Target: a density of 7.893 g/cm³ for Co3RuSi2Ge2 (Cm), within 0.010 g/cm³. The biaxial strain in the (001) plane is varied, and each run is calculated with PBEsol in Quantum ESPRESSO. Only the settings -3, -2, -1 and 0 % are accessible to the calculations.

We start at 0 % and obtain 7.790 g/cm³. The value so far is too low. Since stretching a crystal usually lowers its density, the next setting is -1 %, which gives 7.889 g/cm³. This lies within the tolerance, and the search is complete.